Which biaxial strain in the (110) plane gives InAs (zinc blende) a density of 5.498 g/cm³, within 0.008 g/cm³? Calculations with GFN1-xTB in tblite will tell us. The runs available to us cover 0, +0.75, +1.5 and +2.25 %, and nothing in between.

The first run, at +0.75 %, gives 5.559 g/cm³.

With the value too high, and given that stretching a crystal usually lowers its density, the next setting to try is +1.5 %. It gives 5.519 g/cm³.

Since the step was in the right direction but too small, +2.25 % is next, and it gives 5.479 g/cm³.

That leaves us with no match. The neighbours +1.5 % and +2.25 % straddle 5.498 g/cm³ without either meeting the tolerance. Closest is +2.25 %, with 5.479 g/cm³. If we just draw a straight line between their results, it reaches 5.498 g/cm³ around +1.89 %.